The search concerns 11 films with (100) faces. The aim is to find one with an ionisation energy of 6.88 eV ± 0.10 eV, calculating the candidates one at a time with PBE in GPAW 26.7.0.

Values of the band gap from earlier calculations are given below for all candidates.

```
candidate         crystal structure                    film  band gap (eV)
Na2ZnSnSb2(100)                   –  9 Å, Sn at the surface           0.26
K2S3(100)                    Cmc2_1                  11.0 Å           1.35
CaHfTeO2(100)                  I4mm                   3.8 Å           1.66
BaS2(100)                      Cmmm                   8.6 Å           0.98
Ge3Sn(100)                   Pmn2_1         6.3 Å, H-capped           1.71
Zn3Te2S(100)                  I-4m2                   4.2 Å           1.78
MgZnF4(100)                    Cmmm                  13.4 Å           4.32
MgZn2SeS2(100)                I-4m2                   6.0 Å           2.16
Al3Ga2InSb6(100)                 C2                   6.7 Å           0.37
Al4GaAs5(100)                  Imm2                   4.1 Å           1.91
Ga2AsP(100)                  Pmn2_1                   3.9 Å           1.75
```

Earlier results for films with (100) faces show that those with a larger band gap mostly have a higher ionisation energy. This guides the choice.

1. The search starts with K2S3(100), which gives 4.70 eV.
2. The result falls short of the target. The next candidate should have a larger band gap, and MgZn2SeS2(100), at 2.16 eV, is chosen. It yields 5.76 eV.
3. Since the value is too low, the search moves to a larger band gap. MgZnF4(100), with 4.32 eV, gives 8.98 eV.

No crystal was found. The band gap sought lies between 2.16 eV and 4.32 eV, according to the results obtained and the rule that directed the search. There is no untried candidate within these bounds. Of the crystals computed in three runs, MgZn2SeS2(100) came closest, with 5.76 eV.